My question here is simple: what biaxial strain in the (0001) plane brings the mean nearest-neighbour distance of ZnS (wurtzite) to 2.336 Å, give or take 0.001 Å? To find out, I ran Stillinger-Weber calculations in LAMMPS. I could only run the calculations at -1.5, -1, -0.5 and 0 %, so the answer has to come from those settings.

My first run, at 0 %, gives 2.341 Å. So far the value was too high. It is well established that stretching a crystal usually moves its atoms apart, so the next setting to try was -1 %, and it gave 2.331 Å. Fitting a straight line to the last two runs points to about -0.50 %. The nearest setting, -0.5 %, gives 2.336 Å. That is close enough to the target of 2.336 Å, so the search ends after three runs.